The task is to find, among 16 crystals that contain cobalt, a crystal whose Debye temperature is 447.91 K within 10.00 K. We use MACE-MPA-0 in MACE 0.3.16 and calculate one candidate after the other.

Each candidate comes with a known mean atomic mass, shown in this table.

```
candidate      structure  mean atomic mass (u)
AlCoCu2              R3m                    53
ZnCoTe2             R-3m                    95
NbCo6Si6          P6/mmm                    47
FeCo3Ni3Pt          P4mm                    75
ZrHfCo2Ni2Si4       C222                    62
ErCo4Si            P-6m2                    72
TaNb2AlCo8            Cm                    72
Co3NiGe2              Pm                    63
Mn2GaCo4Si          R-3m                    55
Co3Bi2P2            C2/m                    94
Ta4Co2WMo         P4/mmm                   140
Mn2Co3Ni3          P-4m2                    58
ScCo3C             Pm-3m                    47
TiCo2PdSi8        P4/mmm                    41
MnCo2Ni4PtB8          Cm                    43
Co4Ni3Mo           P-4m2                    63
```

We pick candidates with one trend in mind. In earlier results for crystals that contain cobalt, a higher mean atomic mass mostly came with a lower Debye temperature.

1. Starting with ErCo4Si, we get a Debye temperature of 370.82 K.
2. The value is too low, so we choose AlCoCu2, which has a lower mean atomic mass of 53 u. The calculation gives 388.64 K.
3. We need a higher result, which points to a lower mean atomic mass. TiCo2PdSi8, with 41 u, gives 444.23 K.

TiCo2PdSi8 meets the target with 444.23 K, after three runs.